Calculations with PET-MAD-S 1.6 in UPET 0.3.1 determine the biaxial strain in the (110) plane that brings the volume per atom of ScB12 (Fm-3m) to 7.677 Å³ within 0.020 Å³. The available settings are limited to -2.25, -1.5, -0.75 and 0 %.

Run 1 at 0 %: 7.788 Å³. -0.75 % comes next, because the value is too high and stretching a crystal usually gives it more volume. It yields 7.686 Å³. The search is complete after two runs, as this result lies within tolerance.